### Searching crystals that contain germanium for a given minimum direct gap

This section searches 13 crystals that contain germanium for a minimum direct gap of 5.09 eV, with a tolerance of 0.10 eV. We compute the minimum direct gap of one candidate after another with r2SCAN in VASP. The geometries rest on LDA, with which we relax each crystal before the calculations reported here. For every candidate the mean atomic mass is already known. The table gives it.

<table>
<tr><th>candidate</th><th>structure</th><th>mean atomic mass (u)</th></tr>
<tr><td>LuTaGe2O6</td><td>Fm-3m</td><td>60</td></tr>
<tr><td>SiGe9</td><td>R3m</td><td>68</td></tr>
<tr><td>Sc2GeTe2Se2</td><td>Imm2</td><td>82</td></tr>
<tr><td>Hf2GeN4</td><td>P2_1/m</td><td>69</td></tr>
<tr><td>Si3Ge3N8</td><td>R3</td><td>30</td></tr>
<tr><td>SiGe</td><td>R-3m</td><td>50</td></tr>
<tr><td>MgGeO3</td><td>R-3</td><td>29</td></tr>
<tr><td>MgGeN2</td><td>Pna2_1</td><td>31</td></tr>
<tr><td>ZrTiGe2O6</td><td>P4/mmm</td><td>38</td></tr>
<tr><td>RuGe</td><td>P2_13</td><td>87</td></tr>
<tr><td>YNbSiGeS8</td><td>I-4m2</td><td>45</td></tr>
<tr><td>Ge4SN4O</td><td>Cm</td><td>39</td></tr>
<tr><td>SiGe4</td><td>C2/m</td><td>64</td></tr>
</table>

The choice of the next candidate follows a trend seen in earlier results for crystals that contain germanium: a higher mean atomic mass mostly comes with a smaller minimum direct gap.

We begin with LuTaGe2O6, which gives 1.84 eV.

We are below the target and move to MgGeO3, whose mean atomic mass of 29 u is lower. This gives 5.11 eV.

The calculation for MgGeO3 gives 5.11 eV, which meets the target. The search takes two runs in all.